Finding a target minimum direct gap among crystals of two elements

Among 16 crystals of two elements, we look for a minimum direct gap of 1.8 eV, to within 0.2 eV, running HSEsol in VASP for one candidate after another. Before the calculations, each structure was relaxed with PBEsol. The table below lists the mean atomic mass of each candidate, which is already known.

| candidate | mean atomic mass (u) |
|---|---|
| B6P (R-3m) | 14 |
| CaCl2 (Pnnm) | 37 |
| ZnSe (zinc blende) | 72 |
| Li2O (Pn-3m) | 10 |
| SiC (R3m) | 20 |
| Mg3Sb2 (P-3m1) | 63 |
| Al2S3 (R-3c) | 30 |
| InSb (zinc blende) | 118 |
| RuP2 (Pnnm) | 54 |
| GeTe (R3m) | 100 |
| TiO2 (rutile) | 27 |
| Si5Ge3 (P-43m) | 45 |
| GaP (wurtzite) | 50 |
| GeO2 (P3_121) | 35 |
| ZnS (wurtzite) | 49 |
| GeO2 (P3_221) | 35 |

The choice is guided by earlier results for crystals of two elements: where the mean atomic mass is higher, the minimum direct gap is mostly smaller.

Starting with CaCl2 gives 7.0 eV.

With the value too high, InSb is tried next for its higher mean atomic mass of 118 u. Result: 0.3 eV.

From the last two results, a straight line points to a mean atomic mass near 100 u. Running GeTe, at 100 u, gives 0.7 eV.

Linear estimate: a mean atomic mass near 50 u. The closest remaining candidate is GaP at 50 u, which yields 2.1 eV.

Drawing a straight line through the last two points suggests a mean atomic mass of roughly 61 u, so Mg3Sb2 (63 u) is next. It gives 1.8 eV.

That matches the target of 1.8 eV, so this is the crystal the search was looking for. Total: five runs.